At which biaxial strain in the (010) plane does the mean nearest-neighbour distance of CoNi3Si2Ge2 (Pm) reach 2.318 Å, within 0.001 Å? This section answers the question with PBE calculations in VASP 6.6.1. Keep in mind that the settings are fixed in advance. Only -0.8, 0, +0.8 and +1.6 % can be used.

The first run, at 0 %, gives 2.315 Å. We know that stretching a crystal usually moves its atoms apart. With the current value too low, this points to +1.6 % as the next setting, which gives 2.323 Å.

The last two runs define a straight line, which crosses the target at about +0.60 %. At +0.8 %, the nearest available setting, the result is 2.319 Å. This meets the tolerance, and the search finishes.